**Finding the pressure that gives TaVS5 (I4mm) a target lattice parameter c**

For TaVS5 (I4mm), the lattice parameter c should come to 10.906 Å, within 0.090 Å. Calculations with PET-OMat-S in UPET 0.3.1 determine the pressure needed. Calculations are available only at the following settings: 0, 1.5, 3, 4.5 and 6 GPa.

The search begins at 0 GPa, with a result of 11.222 Å.
So far the result is too high. It is known that pressure usually shortens the lattice parameters. The search therefore continues with 3 GPa and obtains 10.569 Å.
From the last two runs, a linear estimate gives about 1.5 GPa. The closest available setting, 1.5 GPa, yields 10.921 Å.
With this value inside the tolerance, no further runs are needed.

The table below lists every run described above, in the order in which it was made.

| pressure (GPa) | c (Å) |
|---|---|
| 0 | 11.222 |
| 3 | 10.569 |
| 1.5 | 10.921 |